The question is which of 9 crystals that contain lanthanum has a volume per atom of 10.8 Å³, within 0.4 Å³. I answer it by calculating the candidates one after another with MACE-MPA-0 in MACE 0.3.16.

The candidates are listed below with their known values of mean atomic mass.

| candidate | structure | mean atomic mass (u) |
|---|---|---|
| La2TeSO2 | Aem2 | 78.2 |
| LaBeSbO | P4/nmm | 71.4 |
| La5Sn3I | P6_3/mcm | 130.8 |
| La2CoNiSe6 | R-3 | 86.9 |
| KLaHfSnO6 | F-43m | 57.1 |
| La3LuAl4O12 | Im-3m | 44.6 |
| LaAl2FeO6 | P4/mmm | 34.5 |
| RbLaSn2O6 | I-42m | 55.8 |
| LaCuSeO | P4/nmm | 74.4 |

Among crystals that contain lanthanum, earlier results show that a higher mean atomic mass mostly goes with a larger volume per atom. I let this guide which candidate to try.

First I calculated RbLaSn2O6, and the volume per atom is 13.9 Å³. Since the result is too high, I moved to La3LuAl4O12, whose mean atomic mass is lower at 44.6 u. The result is 10.8 Å³. This is the crystal I was looking for, so the search ends after two runs.